The aim here is to find, among 8 crystals of space group Imm2, one with an effective hole mass of 0.32 mₑ to within 0.03 mₑ. Each candidate is calculated in turn using PBEsol in the unnamed code. Earlier calculations give the band gap of each candidate, as listed below.

```
candidate,band gap (eV)
SiGe2SnO8,1.758
AlGaInAs3,0.451
MgZn4S3O2,0.776
Cd4HgS5,0.634
Y2Sc2Ga2InN7,1.063
AlGaInP3,1.418
LuYAl2O6,4.490
Sr2CdWO6,2.901
```

Among crystals of space group Imm2, earlier results indicate that the band gap and the effective hole mass tend to rise together. This is used to guide the choice.

Our first calculation, for AlGaInAs3, yields 0.09 mₑ. Too low, so a larger band gap is called for. The next choice is Y2Sc2Ga2InN7, at 1.063 eV, and it yields 0.45 mₑ. The last two results, joined by a straight line, suggest a band gap of about 0.842 eV. The closest remaining match is MgZn4S3O2, with 0.776 eV, giving 0.45 mₑ. Since the result is above the target, the next candidate should have a smaller band gap. We pick Cd4HgS5 (0.634 eV), which gives 0.21 mₑ. Where does this leave the search? Judging by the results and the rule used to choose candidates, the wanted band gap lies between 0.634 eV and 0.776 eV. None of the remaining candidates sits in that window, so the search ends after four runs. The best we found was 0.21 mₑ for Cd4HgS5.